# Finding the biaxial strain in the (001) plane at which Ga5As4P (Imm2) reaches a target mean nearest-neighbour distance

Which biaxial strain in the (001) plane gives Ga5As4P (Imm2) a mean nearest-neighbour distance of 2.4372 Å? We accept results within 0.0020 Å. The calculations use UPET with PET-OMat-S. The available settings are -1.5, 0, +1.5 and +3 %. Runs at any other setting are not possible.

We begin with 0 % and obtain 2.4494 Å. From physics we know that stretching a crystal usually moves its atoms apart. The current value is too high, so we move to −1.5 %. The result is 2.4362 Å. The result lies within the tolerance of the target value. We stop. An interpolation between the runs puts exactly 2.4372 Å at about −1.39 %.